# Selecting from crystals of space group P-6m2 that contain selenium by formation energy

The question is which of 13 crystals of space group P-6m2 that contain selenium comes within 0.0500 eV/atom of a formation energy of -0.7643 eV/atom. Calculations with PBE in GPAW check one candidate at a time. Each candidate already has a calculated volume per atom. The values are these:

```
candidate     volume per atom (Å³)
Ag6SeC                      18.321
AlGaIn2Se6                  25.444
Y2Se2S                      29.946
Ba3Te2Se                    41.935
Ba2Ti2Te3Se3                29.685
Sc2BeP2Se                   22.457
Ba2Zr2Te3Se3                32.277
BaSrZr2Se6                  28.380
Ba2Hf2Te3Se3                32.235
Mg3Te2Se                    25.076
Ba2Sn2Te3Se3                33.389
Ca3Se2S                     25.678
BaV2PbSe6                   24.697
```

Among crystals of space group P-6m2 that contain selenium, earlier results show that a larger volume per atom mostly goes with a lower formation energy. This guides the choice. The candidate Mg3Te2Se goes first and gives -0.8595 eV/atom. That is too low, so the next candidate has a smaller volume per atom: BaV2PbSe6, at 24.697 Å³. It gives -0.8110 eV/atom. The candidate BaV2PbSe6 meets the target with -0.8110 eV/atom, after two runs.